Problem: find the thickness of a film with (110) faces for which the electron affinity of ZnS (zinc blende) is 3.731 eV, within 0.020 eV. Method: calculations with PBE, carried out in Quantum ESPRESSO 7.5. Calculations can only be carried out at the following settings: 3.9, 5.8, 7.7 and 9.6 Å.

The first run, at 3.9 Å, gives 3.329 eV.

Next comes 5.8 Å, which gives 3.620 eV. It is chosen because the first run, made at the extreme setting, gave a value that was too low, so only settings on the opposite side are left to try.

The direction was right, the step too short. A run at 7.7 Å, further in the same direction, gives 3.688 eV.

We are moving the right way but have not arrived yet, so we continue to 9.6 Å. The result is 3.734 eV.

This meets the target of 3.731 eV within the tolerance, and the search ends.

The runs described so far are summarised in the following table, in the order they were made.

| thickness (Å) | electron affinity (eV) |
|---|---|
| 3.9 | 3.329 |
| 5.8 | 3.620 |
| 7.7 | 3.688 |
| 9.6 | 3.734 |